## Selecting among crystals of space group Pmm2 by formation energy

Which of the 9 crystals of space group Pmm2 has a formation energy of −0.8894 eV/atom? A result within 0.0600 eV/atom is accepted, and the formation energy is obtained for each candidate separately from PBEsol calculations in VASP 6.6.1. The mean nearest-neighbour distance of each candidate is known from earlier calculations and is listed in the table below.

| candidate | mean nearest-neighbour distance (Å) |
|---|---|
| Ag3Bi | 2.92 |
| Cu6GeSn | 2.58 |
| MgZr2PbO6 | 2.02 |
| CaSe3 | 2.68 |
| HfNb2VN4 | 2.14 |
| In2CuAu4Sn | 2.75 |
| TaNbV2N4 | 2.12 |
| In3Ag3BiSb | 2.91 |
| Zn3SbP | 2.49 |

Among crystals of space group Pmm2, a larger mean nearest-neighbour distance has mostly been found to go with a higher formation energy. The choice of candidates is guided accordingly.

1. The first candidate chosen is MgZr2PbO6. Its formation energy is calculated as −2.6957 eV/atom.
2. A value below the target calls for a crystal with a larger mean nearest-neighbour distance. The choice falls on CaSe3 (2.68 Å), which yields −0.8898 eV/atom.

This result is within the tolerance of the target, so the search among the crystals is complete.